**Search for a prescribed band gap among crystals of three elements**

This search identifies, among 10 crystals of three elements, a crystal whose band gap equals 5.3 eV within 0.2 eV, calculating one candidate at a time (GLLB-SC, GPAW 26.7.0). The underlying crystal structures were obtained by relaxation with PBEsol.

For guidance, the mean atomic mass of each candidate is listed:

| candidate | structure | mean atomic mass (u) |
|---|---|---|
| Y3GaO6 | Cmc2_1 | 43.2 |
| Zn2CdS3 | P3m1 | 56.6 |
| Hg6Si2O7 | C2/m | 91.4 |
| TaAgO3 | cubic perovskite | 67.4 |
| Cd2TeS | P-4m2 | 96.1 |
| Al2InN3 | Cmc2_1 | 35.1 |
| Sc2InN3 | Cmcm | 41.1 |
| MgCdF4 | Cmmm | 35.5 |
| Al5GaN6 | P31m | 24.1 |
| SiGeO4 | I4_1md | 27.5 |

Earlier results for crystals of three elements show that a higher mean atomic mass mostly goes with a smaller band gap, which guides the choice.

The calculation begins with Hg6Si2O7 and yields 2.3 eV. The result falls short of the target. Next is Zn2CdS3, with a lower mean atomic mass of 56.6 u, which yields 2.9 eV. Since the value lies below the target, we turn to SiGeO4, whose mean atomic mass is lower at 27.5 u. It gives 5.3 eV. This crystal is the one sought, and the search ends.